The aim here is to find the strain along [0001] under uniaxial stress for which BP (wurtzite) has an elastic constant C33 of 395.3 GPa, within 3.0 GPa, using PBEsol calculations in Quantum ESPRESSO 7.5. Runs are limited to 0, +1, +2 and +3 %, and no intermediate settings are available.

A first calculation is made at 0 % and gives 464.6 GPa. A value that is too high at the outermost setting leaves only one direction for the search. The next run therefore used +2 %, and the value obtained was 419.1 GPa. A linear estimate from the last two results places the target near +3.0 %. We therefore run at +3 %, the closest available setting, and obtain 395.6 GPa. The deviation from the target is now within the tolerance. In all, three runs were made.